Here is how I looked for the share of Sb replaced by P that brings the lattice parameter a of GaInSb2 (P3m1) to 4.398 Å, within 0.020 Å. All runs used PET-OMat-S+D3(BJ) in UPET. Only 0, 16.7, 50, 83.3 and 100 % are available as settings for these runs.

Starting at 0 %, the calculation gave 4.477 Å.

After the first result came back too high at an end of the range, the search could only go one way. 16.7 % was next in line and returned 4.392 Å.

Since that falls inside the tolerance, no further runs were needed. In total it took two runs.